### Which of the crystals that contain lanthanum has the wanted formation energy

Among 9 crystals that contain lanthanum, we look for one with a formation energy of -2.94 eV/atom ± 0.10 eV/atom. Candidates are calculated one by one with HSE06 in the unnamed code. The volume per atom of each candidate is known from earlier calculations and listed below.

\begin{tabular}{lrr}
\hline
candidate & structure & volume per atom (Å³) \\
\hline
La3Sb2S & P-3m1 & 31.4 \\
La2TaN3O & Immm & 14.7 \\
LaGa3Pt & I4mm & 20.1 \\
LaNbO4 & C2/c & 13.9 \\
La2SeNF & C2/m & 22.1 \\
LaZnAuSb2 & P3m1 & 27.9 \\
La3LuAl4O12 & Im-3m & 10.5 \\
La4TeSO4 & Cmmm & 21.1 \\
La2CuAu & P4/mmm & 26.1 \\
\hline
\end{tabular}

Guide: among crystals that contain lanthanum, earlier results link a larger volume per atom with a higher formation energy in most cases.

1. The first candidate is La2CuAu. Its formation energy comes out as -0.48 eV/atom.
2. Since the value is too high, the next candidate has a smaller volume per atom: LaNbO4, with 13.9 Å³. Result: -3.27 eV/atom.
3. A linear estimate puts the target at a volume per atom of about 15.3 Å³. La2TaN3O, at 14.7 Å³, is the nearest remaining candidate and gives -1.86 eV/atom.

All three runs are done, and none gives the wanted crystal. By the search rule and the results, its volume per atom should be between 13.9 Å³ and 14.7 Å³, but no untried candidate falls there. The closest result was -3.27 eV/atom, for LaNbO4.